# Search among crystals that contain cadmium for a given minimum direct gap

Among 9 crystals that contain cadmium, one with a minimum direct gap of 1.93 eV (within 0.10 eV) is sought. Candidates are calculated one after the other with G0W0@PBE in VASP. Structural relaxation was done separately with PBE+D3(BJ), and the relaxed structures were used as input. The known values of mean atomic mass for all candidates are given in the following table.

| candidate | structure | mean atomic mass (u) |
|---|---|---|
| CdH2O2 | P-3m1 | 29.28 |
| CdSnS2 | R3m | 73.81 |
| ZnCdCl4 | P2/m | 53.27 |
| CdCl2 | fluorite | 61.10 |
| CdF2 | rutile | 50.14 |
| CdCl2 | R-3m | 61.10 |
| CdS | rock salt | 72.23 |
| CdCl2 | CdI2 type | 61.10 |
| CdCl2 | P-4m2 | 61.10 |

Since earlier results for crystals that contain cadmium show that a smaller minimum direct gap is mostly found together with a higher mean atomic mass, the candidates were chosen accordingly. A first calculation for CdCl2 (fluorite) yields 3.93 eV. This is too high, so a crystal with a higher mean atomic mass is taken next: CdSnS2, with a mean atomic mass of 73.81 u. It gives 1.26 eV. Taking the last two results as a straight line, the target corresponds to a mean atomic mass of roughly 70.62 u. CdS (rock salt) (72.23 u) is the nearest remaining candidate, and 2.59 eV is obtained for it. The search is concluded without a match. Based on the results so far and the selection rule used, the sought crystal should have a mean atomic mass between 72.23 u and 73.81 u, but none of the untried candidates falls in that range. The closest result, 2.59 eV, was obtained for CdS (rock salt).